For Ba2HfTiO6 (P4/mmm), the biaxial strain in the (001) plane that brings the density to 6.855 g/cm³ within 0.010 g/cm³ was sought through calculations with MACE-MPA-0 in MACE 0.3.16. Calculations can be performed only at the following settings: 0, +0.75, +1.5 and +2.25 %.

The first run, at 0 %, gave 7.070 g/cm³. The result up to this point was too high. This, together with the fact that stretching a crystal usually lowers its density, led to +0.75 % being calculated next, and 6.999 g/cm³ was obtained. By a linear estimate, the target is reached at about +2.27 %. The run at the nearest setting, +2.25 %, yielded 6.857 g/cm³. With this, the target was reached to within the tolerance after three runs in total.

The table below gives every run in the sequence in which it was carried out.

| strain (%) | density (g/cm³) |
|---|---|
| 0 | 7.070 |
| 0.75 | 6.999 |
| 2.25 | 6.857 |